The aim is to find, among 12 sheets that contain bismuth, one with an ionisation energy of 4.832 eV, to within 0.100 eV. Candidates are calculated one after another with PBEsol+D3(BJ), using GPAW. The crystal structures were relaxed beforehand with PBE+D3(BJ), a different method from the one used for these values.

Here are the band gaps of all candidates, taken from earlier calculations.

```
candidate                    form  band gap (eV)
Bi2Te3                   2 layers            0.6
Bi2Sb4Te3Se6         single layer            0.8
BiClO                    3 layers            2.5
BiSb3Te6                 2 layers            0.4
Bi2TeSe2                 2 layers            0.7
BiI3                 single layer            2.5
LiBiBr4                  2 layers            2.4
BiSbTe3                  3 layers            0.4
Bi2Se2S       parallel, Se over S            0.5
CaBiS2F                  2 layers            0.4
BiSbS3               single layer            0.7
LiBiCl4                  3 layers            2.7
```

Earlier results for sheets that contain bismuth show that those with a larger band gap mostly have a higher ionisation energy. This guides the choice of the next candidate. For BiSbTe3, the first candidate, the result is 4.649 eV. That is below the target, so the next candidate has a larger band gap: Bi2Te3, at 0.6 eV. It gives 4.869 eV. That matches the target 4.832 eV within the tolerance, and the search ends after two runs.